### Biaxial strain in the (110) plane needed for a target volume per atom in NiSi2 (fluorite)

NiSi2 (fluorite): vary biaxial strain in the (110) plane until the volume per atom is 13.64 Å³ (tolerance 0.03 Å³). Calculated with MACE-MPA-0 using MACE. Runs are available only at 0, +1, +2 and +3 %.

Initial setting 0 %, result 13.47 Å³.

Because stretching a crystal usually gives it more volume, a value that is too low calls for a step toward +2 %. Run at +2 %: 13.72 Å³.

From a linear fit to the last two runs, target near +1.4 %. Closest setting +1 % gives 13.59 Å³.

Neither +1 % nor +2 % gives a value within tolerance, although the target of 13.64 Å³ lies between the two results and no setting exists between them. +1 % is nearer, at 13.59 Å³. Interpolated setting for the target: about +1.4 %.